## Search over strain along [0001] under uniaxial stress for a chosen volume per atom of AlGaAsN (P3m1)

Target: a volume per atom of 16.583 Å³ for AlGaAsN (P3m1), within 0.007 Å³. Setting varied: strain along [0001] under uniaxial stress. Each run is calculated with PET-OMat-S in UPET 0.3.1. Only the settings -1.5, -0.75, 0, +0.75 and +1.5 % are supported for runs.

At 0 %, the first run yields 16.529 Å³. +1.5 % is chosen next because the value is too low and stretching a crystal usually gives it more volume. The calculation returns 16.581 Å³. The result matches the target 16.583 Å³ within the tolerance, so no further runs are needed.